This section searches 8 crystals of space group P-3m1 for a minimum direct gap of 1.7 eV ± 0.1 eV. Calculations use LDA in FLEUR MaX-R8.1, one candidate at a time. Structure relaxation was carried out with HSE06+D3 prior to the calculations reported here.

Mean atomic mass is already known for each candidate:

| candidate | mean atomic mass (u) |
|---|---|
| Ca2Al2Se5 | 59 |
| Zn2Al2Se5 | 64 |
| Al2Cd2Se5 | 75 |
| Mg2Sc2Te2S3 | 54 |
| Bi4As2Se3 | 136 |
| Mg2Al2Te2S3 | 50 |
| Bi4P2Se3 | 126 |
| Bi4Sb2Se3 | 146 |

In earlier results for crystals of space group P-3m1, mean atomic mass and minimum direct gap mostly move in opposite directions: a higher mean atomic mass means a smaller minimum direct gap. This informs which candidate is tried.

1. For Ca2Al2Se5, the first candidate, the calculation gives 0.6 eV.
2. Too low. Next candidate with a lower mean atomic mass: Mg2Al2Te2S3 (50 u), result 2.7 eV.
3. Linear estimate from the last two results: mean atomic mass ≈ 54 u. Nearest remaining candidate: Mg2Sc2Te2S3 (54 u), result 1.8 eV.

The crystal sought has been found, after three runs.